**Biaxial strain in the (001) plane as a control on the volume per atom of AlCoAgAs (Pm)**

This search looks for the biaxial strain in the (001) plane that brings the volume per atom of AlCoAgAs (Pm) to 15.50 Å³ within 0.02 Å³. All runs use PBE in CP2K. Runs are possible at -2.25, -1.5, -0.75 and 0 % only, so the answer has to be one of these settings.

The first run, at 0 %, gives 15.70 Å³. With the value too high, the choice of the next setting follows from the fact that stretching a crystal usually gives it more volume. It is -1.5 %, with a result of 15.49 Å³.

Here the target of 15.50 Å³ is met within the tolerance, after two runs in total. Between the runs, an interpolation places the setting for exactly 15.50 Å³ near -1.429 %.